### Finding the biaxial strain in the (001) plane that gives GaAl3N4 (Pm) a chosen electronic permittivity

I tried to determine the biaxial strain in the (001) plane at which GaAl3N4 (Pm) reaches an electronic permittivity of 4.899, allowing a deviation of 0.005. All runs were done with PBEsol in VASP. Only 0, +0.75, +1.5 and +2.25 % could be used as settings in my runs.

For a starting point I chose 0 %. This gave 4.837. Since I had started at one end of the range and the result was too low, I could only move in one direction. I chose +1.5 % next, and it gave 4.901. The result is within the tolerance, which ended the search after two runs.